In this section, 11 crystals that contain copper were searched for one with a density of states near the Fermi level of 0.86 states/eV per atom to within 0.04 states/eV per atom. The runs were made one after another with WC in Elk 10.4.9. The crystal structures had been relaxed beforehand with PBE. The values of the mean atomic mass, known in advance for each candidate, are collected below.

| candidate | mean atomic mass (u) |
|---|---|
| GaCuAg5Sn (Pmm2) | 98.9 |
| CuPt3 (Pmmm) | 162.2 |
| TaCu2 (cubic Laves) | 102.7 |
| CuPt (R-3m) | 129.3 |
| TaCu (P4/mmm) | 122.2 |
| Sc2Cu3Ru3C2 (P4mm) | 60.8 |
| AlCu (P4/mmm) | 45.3 |
| Sc2Cu3Ru3C2 (P-4m2) | 60.8 |
| CuSn (P4/mmm) | 91.1 |
| AlCu3 (Fm-3m) | 54.4 |
| Cu3Pt (Cu3Au type) | 96.4 |

Among crystals that contain copper, a higher mean atomic mass had mostly gone with a higher density of states near the Fermi level in earlier results. The choice of candidates followed this trend.

The search began with AlCu, which gave 0.34 states/eV per atom. This was too low, so a crystal with a higher mean atomic mass was taken next: Cu3Pt, whose mean atomic mass was 96.4 u. It gave 0.47 states/eV per atom. The result fell short of the target, and a candidate with a higher mean atomic mass was chosen, TaCu at 122.2 u. This gave 0.88 states/eV per atom. It was thus the crystal that had been looked for, with a result matching the target of 0.86 states/eV per atom.